Calculations with PBE+D3(BJ) in VASP determine at which biaxial strain in the (100) plane the density of NbAlBr2N2 (Pm) reaches 4.97 g/cm³, to within 0.01 g/cm³. The accessible settings are limited to -0.5, 0, +0.5 and +1 %.

A first calculation at 0 % returns 4.93 g/cm³.

It is known that stretching a crystal usually lowers its density. The value so far is too low, so the search continues with -0.5 %, which yields 4.97 g/cm³. The result lies close enough to 4.97 g/cm³, within the tolerance, and the search is complete.